**A search over the biaxial strain in the (0001) plane for a desired mean nearest-neighbour distance in ZrHfSn2S8 (P3m1)**

The aim is to determine the biaxial strain in the (0001) plane at which the mean nearest-neighbour distance of ZrHfSn2S8 (P3m1) reaches 2.530 Å to within 0.001 Å. The question is addressed through calculations with LDA in GPAW. Runs were possible at -0.8, 0, +0.8 and +1.6 % only, and the discussion below is confined to these settings.

The first calculation, at +1.6 %, gives 2.550 Å.

At +0.8 %, the calculation gives 2.543 Å. This setting was selected because the preceding value was too high and because stretching a crystal usually moves its atoms apart.

Drawing a straight line through the two most recent results, the target would be met at approximately -0.69 %. The calculation is therefore made at -0.8 %, the nearest available setting, and gives 2.530 Å.

The result agrees with the target of 2.530 Å to within the tolerance, so no further runs are required.

For reference, the following table lists every run in the sequence in which it was performed.

| strain (%) | mean nearest-neighbour distance (Å) |
|---|---|
| 1.6 | 2.550 |
| 0.8 | 2.543 |
| -0.8 | 2.530 |